### Degree of spin polarisation near the Fermi level among crystals that contain copper

Out of 10 crystals that contain copper, which one has a degree of spin polarisation near the Fermi level of 100.85 % (within 3.00 %)? To find out, we calculated the degree of spin polarisation near the Fermi level for the candidates one after the other, using PBEsol in VASP. We start from the volumes per atom of the candidates, which were calculated before:

| candidate | structure | volume per atom (Å³) |
|---|---|---|
| CoCu4Ru | P4/mmm | 13.7 |
| CdCu2SnO4 | P-3m1 | 14.5 |
| Zn3CuO4 | P3m1 | 11.7 |
| Cs2CuCl4 | I4/mmm | 28.9 |
| MgCuO2 | R-3m | 9.3 |
| MnCuF4 | Cmmm | 11.8 |
| NiCu | P4/nmm | 10.8 |
| GaInCuO4 | R3m | 11.6 |
| GdCu5 | P6/mmm | 14.4 |
| FeCu3 | Cu3Au type | 11.5 |

Earlier results for crystals that contain copper show that those with a larger volume per atom mostly have a lower degree of spin polarisation near the Fermi level. We used this to guide which candidate to try. The first candidate is CoCu4Ru, and its degree of spin polarisation near the Fermi level comes out as 70.04 %. The result is too low. MgCuO2, with a volume per atom of 9.3 Å³, is a candidate with a smaller volume per atom, and it gives 100.00 %. That is close enough, so this is the one.